For TaNbP2 (Imm2), the biaxial strain in the (001) plane giving a maximum zone-centre phonon frequency without LO shift of 396.9 cm⁻¹ within 0.5 cm⁻¹ is sought through PBE calculations in GPAW. Runs are available at -1.6, -0.8, 0, +0.8 and +1.6 % and at no intermediate values.

A first calculation at 0 % returns 392.8 cm⁻¹. This is too low, and one run does not indicate the direction, so a second run at -0.8 % follows. It gives 394.9 cm⁻¹. Linear estimation from the last two points suggests about -1.56 %, so -1.6 % is run next, yielding 397.0 cm⁻¹. This value is within the tolerance, and the search stops here after three runs.